### Screening crystals of space group P4mm that contain oxygen for a target mean nearest-neighbour distance

To find which of 9 crystals of space group P4mm that contain oxygen reaches a mean nearest-neighbour distance of 2.037 Å within 0.010 Å, candidates are calculated in turn with PBE in VASP. The mean atomic mass of each candidate is known beforehand and appears in the table below.

| candidate | mean atomic mass (u) |
|---|---|
| SrHf2PbO6 | 75 |
| AlCuO2 | 31 |
| KLaTaInO6 | 57 |
| CoAsO3 | 36 |
| Mg2TiSnO6 | 31 |
| KTaAlBiO6 | 55 |
| BaSnO2 | 72 |
| Cd2CuSnO4 | 59 |
| WSeO6 | 45 |

Previous work on crystals of space group P4mm that contain oxygen indicates that a higher mean atomic mass usually accompanies a larger mean nearest-neighbour distance. This relation helps decide which candidate to try next. The search starts with SrHf2PbO6. Its calculated mean nearest-neighbour distance is 2.176 Å. To bring the value down toward the target, we move to a lower mean atomic mass with KLaTaInO6, whose mean atomic mass is 57 u. Its result is 2.165 Å. As the result exceeds the target, we turn to a crystal with a lower mean atomic mass, namely WSeO6 (45 u), which yields 1.729 Å. Joining the last two results with a straight line points to a mean atomic mass of about 53 u. Among those still untried, KTaAlBiO6 (55 u) is nearest, and its result is 2.082 Å. The search for a crystal with a target of 2.037 Å stops here without a result. Judging from the computed values and the guiding rule, such a crystal would need a mean atomic mass between 45 u and 55 u, and no candidate left to try lies in that interval. The nearest value came from KTaAlBiO6, which reached 2.082 Å.